Adjustment of pressure to reach the required mean nearest-neighbour distance of Cs2CdS2O6 (R-3m)

Calculations with MACE-MPA-0+D3(BJ) in MACE 0.3.16 were run to find the pressure that brought the mean nearest-neighbour distance of Cs2CdS2O6 (R-3m) to 1.8944 Å within 0.0010 Å. The calculations could be set up at 0, 1.5, 3 and 6 GPa and at no other settings.

The starting point was 0 GPa. The result was 1.9221 Å. Because pressure usually brings the atoms closer together, and because the value so far was too high, the search continued with 3 GPa. This run gave 1.9073 Å. A straight-line estimate through the last two results gave roughly 5.6 GPa. Rounded to the nearest available setting, 6 GPa, this yielded 1.8943 Å. This was within the tolerance, and the search ended after three runs.